At which pressure does the band gap of SiGeO4 (P6_3) come to 4.439 eV, within 0.020 eV? This is determined by calculations with WC in GPAW. No settings other than 0, 3, 6, 9 and 12 GPa can be run.

A first run at 0 GPa gives a value of 4.187 eV. With 6 GPa, the next run gives 4.388 eV. This follows from the first run, which used the outermost setting and returned a value that was too low, so only one side of the range was left to search.

The last step went the right way but not far enough. The next run, at 12 GPa, gives 4.504 eV. A straight line through the two latest points meets the target near 8.6 GPa, so 9 GPa is chosen. Result: 4.451 eV. That meets the target of 4.439 eV within the set tolerance, so no further runs are needed.